The question is which biaxial strain in its plane brings the ionisation energy of GaSBr (single layer) to 7.272 eV, within 0.010 eV. Runs with PBE0@PBE in GPAW are used to find it. The crystal structures had been relaxed with PBEsol before these calculations. The search is restricted to -0.5, 0, +0.5 and +1 %, since runs are possible at these settings alone.

At +0.5 %, the result is 7.338 eV.
The value exceeds the target. A second setting, +1 %, is tried to see how the result responds. It gives 7.401 eV.
A linear estimate puts the target at roughly -0.02 %. The nearest setting, 0 %, gives 7.269 eV.
This value is within the tolerance. The search ends after three runs.